In this section, the biaxial strain in the (0001) plane was sought at which the minimum direct gap of Ge3N4 (P6_3/m) reached 1.684 eV to within 0.050 eV. The runs were made with PBE in the unnamed code. Calculations could be performed at 0, +1, +2 and +3 %, and at these settings alone.

Starting at 0 %, the calculation gave 1.822 eV.

The first run used the extreme setting at one end of the available range, and its value was already too high. Only settings on one side of it could therefore bring the value down, and the next run used +1 %, which gave 1.592 eV.

Neither of the neighbouring settings 0 % and +1 % gave a result within the tolerance, although the target of 1.684 eV lay between them. Of the two, +1 % was closer, with 1.592 eV. By a straight line between the results, the target corresponded to about +0.6 %.